**Locating the pressure at which WMoTe3Se (P3m1) attains a given lattice parameter c**

At what pressure does the lattice parameter c of WMoTe3Se (P3m1) reach 13.106 Å, within 0.020 Å? We answer this with LDA calculations in Quantum ESPRESSO 7.5. Runs are limited to 0, 1, 2 and 3 GPa, and no intermediate settings are available.

Starting at 0 GPa, we obtain 13.488 Å. Physically, pressure usually shortens the lattice parameters. As the value so far is too high, the next run was made with 2 GPa, which yields 13.201 Å. A straight line through the last two runs reaches the target at about 2.7 GPa. The nearest available setting is 3 GPa, which gives 13.104 Å. The target value is thus reached within the tolerance, and the search ends at this point.